The aim was to identify, among 10 crystals that contain cadmium, a crystal whose volume per atom is 32.76 Å³ to within 0.80 Å³, with each candidate calculated in turn by PBE in VASP. The following table lists the mean atomic mass, already known, for each of the candidates.

| candidate | structure | mean atomic mass (u) |
|---|---|---|
| Mg2Zn3Cd2HgTe8 | Cm | 105.69 |
| Zn2CdO3 | Imm2 | 48.53 |
| Zn3CdO4 | Pm-3m | 46.57 |
| Ca2ZnCdO4 | Pm | 40.24 |
| MnCdSe2 | P3m1 | 81.32 |
| CdAu | CsCl type | 154.69 |
| ScInCdO4 | R3m | 48.03 |
| CdPb2Se3 | P-3m1 | 127.29 |
| MgZn3Cd2O6 | C222 | 45.10 |
| Cs2CdCl3F | I4mm | 71.94 |

The choice among the candidates is guided by earlier results for crystals that contain cadmium, in which a higher mean atomic mass mostly came with a larger volume per atom.

A first calculation for MnCdSe2 gives 27.78 Å³. With the result below the target, we turned to Mg2Zn3Cd2HgTe8, whose mean atomic mass of 105.69 u is higher, and found 33.24 Å³. This matches the target of 32.76 Å³ within the tolerance, so this crystal is the one in question.